### Search among crystals that contain selenium for a given effective hole mass

The question is which of 13 crystals that contain selenium reaches an effective hole mass of 2.3 mₑ to within 0.1 mₑ. Candidates are calculated one after another with r2SCAN+D3(BJ)-ATM in the unnamed plane-wave code.

The table below lists the minimum direct gap of each candidate, taken from earlier calculations.

| candidate | minimum direct gap (eV) |
|---|---|
| WMoSeS3 (P3m1) | 1.645 |
| Ga2Tl2Se3S (P3m1) | 0.462 |
| SnH20Se2C8Cl4 (P2_1/c) | 3.076 |
| SeC2S2N2 (Pnma) | 2.602 |
| In3BiTe5Se (Cm) | 0.526 |
| ZrHf3Se3S5 (Cm) | 0.959 |
| In2Ag2SeS3 (C2) | 0.739 |
| H5SeC9ClO (P-1) | 1.316 |
| GaSe (P6_3mc) | 1.490 |
| Zn5Se2S3 (R3m) | 2.129 |
| SnSeS (P3m1) | 1.785 |
| CaMg2ZnCd2Se6 (Cm) | 2.078 |
| NaLuSeS (I4_1md) | 2.267 |

Among crystals that contain selenium, earlier calculations indicate that a larger minimum direct gap usually goes with a larger effective hole mass, and the search is guided accordingly.

Candidate 1: Zn5Se2S3. Result: 0.4 mₑ. Too low. Moving to a larger minimum direct gap, the search takes SnH20Se2C8Cl4, whose minimum direct gap is 3.076 eV, and obtains 3.1 mₑ. Estimate (straight line through the last two results): minimum direct gap about 2.795 eV. Nearest remaining: SeC2S2N2 (2.602 eV). Result: 2.3 mₑ. This crystal is therefore the one sought, and no further candidates are examined.